### Finding the pressure that gives SrLa2SnO6 (P2_1/c) a chosen density

At which pressure does the density of SrLa2SnO6 (P2_1/c) reach 6.58 g/cm³, within 0.02 g/cm³? Calculations with PBEsol in GPAW answer this. The choice is limited to 0, 1.5, 3 and 6 GPa, since runs are possible only there.

The first run, at 0 GPa, gives 6.23 g/cm³. 3 GPa comes next and gives 6.42 g/cm³. It was chosen because the value so far is too low and pressure raises the density. Through the last two results, a straight line meets the target at about 5.5 GPa, so the next run is at 6 GPa. It gives 6.59 g/cm³. That is close enough to 6.58 g/cm³. The search needed three runs in all.

Below, each run appears in the order in which it was made.

```
pressure (GPa)  density (g/cm³)
0                          6.23
3                          6.42
6                          6.59
```